Using PBE in GPAW 26.7.0, we look for the biaxial strain in its plane that brings the mean nearest-neighbour distance of TiWTeSe3 (single layer) to 2.580 Å, with a tolerance of 0.001 Å. The available settings are limited to -1.5, -0.75, 0, +0.75 and +1.5 %.

At +1.5 %, the first calculation yields 2.595 Å. Our current value is too high, and stretching a crystal usually moves its atoms apart. The search therefore moves to +0.75 %, which gives 2.591 Å. The last two runs, joined by a straight line, put the target at roughly −1.31 %. At −1.5 %, the closest setting to that, the result is 2.575 Å. From a straight line through the previous two runs, the estimate is about −0.80 %. The next run is at −0.75 %, as near to it as we can get, giving 2.581 Å. The result is close enough to the target, so we are done after four runs.